The task is to find the share of Ga replaced by Al at which Ga2CdS4 (I-4) has a density of 3.376 g/cm³, within 0.050 g/cm³. I use PBEsol calculations in VASP for it. I can run the calculations at 0, 25, 50, 75 and 100 % and at no other settings.

My first run is at 0 %. It gives 4.073 g/cm³. The first run was made at an extreme of the available settings, and the value obtained was too high. Only the settings on one side therefore remain, and 50 % is taken next. It gives 3.625 g/cm³. A straight line through the last two runs reaches the target at about 78 %. The nearest setting available is 75 %, and it gives 3.393 g/cm³. That settles it: 75 % gives 3.393 g/cm³, within range of 3.376 g/cm³.